For Mn3SnC (Pm-3m), the question is which biaxial strain in the (111) plane yields a maximum atomic spin moment of 1.050 μB within 0.005 μB. Calculations with PBEsol, carried out in GPAW, provide the answer. No settings other than -2.4, -1.2, 0, +1.2 and +2.4 % were considered in the runs.

The search opens with a run at 0 %, which gives 1.026 μB.

This is too low, and a single run does not show which way to go, so a second run is made at +2.4 %. It gives 1.078 μB.

A linear estimate from the last two results places the target near +1.1 %. We therefore run at +1.2 %, the closest available setting, and obtain 1.049 μB.

With the result now inside the tolerance, the search ends. It required three runs in all.